Pressure and the lattice parameter c of YInPt2P (P4/nmm)

We search for the pressure that brings the lattice parameter c of YInPt2P (P4/nmm) to 9.88 Å within 0.01 Å, using PBEsol in VASP. We can run calculations only at 0, 5, 10 and 15 GPa.

We start at 0 GPa and obtain 10.00 Å. The current result is too high, and pressure usually shortens the lattice parameters. The search therefore tries 5 GPa next and obtains 9.94 Å. The linear estimate from the last two runs puts the target near 10.0 GPa. We run the closest setting, 10 GPa, and get 9.90 Å. The step helps but does not reach the target. The next run, at 15 GPa, gives 9.85 Å. This search ends without a qualifying setting. The neighbouring settings 10 GPa and 15 GPa bracket the target of 9.88 Å, and neither falls within the tolerance. The closest result belongs to 10 GPa, at 9.90 Å. Linear interpolation between the two results gives about 12.0 GPa for the target.